To find out at which pressure the minimum direct gap of CsPbI3 (cubic perovskite) equals 0.553 eV to within 0.030 eV, a series of PBEsol calculations was run in ABINIT 10.8.3. Only the settings 0, 1, 2 and 4 GPa were available for the runs.

Starting at 0 GPa, the calculation returns 1.194 eV. Run one used an end setting and came out too high. That leaves settings on one side only. Next is 2 GPa, which gives 0.845 eV. According to a straight line through the last two points, the target lies at about 3.7 GPa. The nearest setting that can be used is 4 GPa, which gives 0.549 eV. As this falls within the allowed deviation from 0.553 eV, the search stopped here, having taken three runs in total.